Control of effective hole mass in Cd4SiS6 (Cc) by shear strain between [010] and [100]

For Cd4SiS6 (Cc), we seek the shear strain between [010] and [100] that yields an effective hole mass of 1.03 mₑ to within 0.02 mₑ, by means of PBEsol calculations in VASP. The search is restricted to the discrete settings 0, +1.8, +3.6 and +5.4 %.

Starting at 0 %, we obtain 1.13 mₑ. The starting setting lay at the end of the available range and produced a value that was too high. Only settings on one side are thus admissible, and +1.8 %, tested next, gives 1.02 mₑ. This value meets the target within the tolerance, and no further calculations are required. Interpolating between the calculated points, the target of 1.03 mₑ itself would be attained at about +1.64 %.